For AlInO3 (R3c), we look for the biaxial strain in the (0001) plane that brings the minimum direct gap to 2.248 eV, allowing a deviation of 0.020 eV, and we do so by running LDA calculations in CP2K. The calculations, however, can be carried out only at -2, -1, 0, +1 and +2 %, so any answer has to come from among these settings.

The search opens with a run at 0 %, which gives 2.449 eV.
The value is above the target, but from one run alone we cannot tell in which direction to go. A second run at −1 % gives 2.530 eV.
The straight line through the two most recent runs crosses the target at about +2.5 %. Taking the closest available setting, +2 %, we find 2.246 eV.
That falls within the tolerance, so no further runs are needed, and the search is complete after three runs.

For reference, the runs discussed above are gathered in the following table in the order in which they were made.

```
strain (%)  minimum direct gap (eV)
0                             2.449
−1                            2.530
2                             2.246
```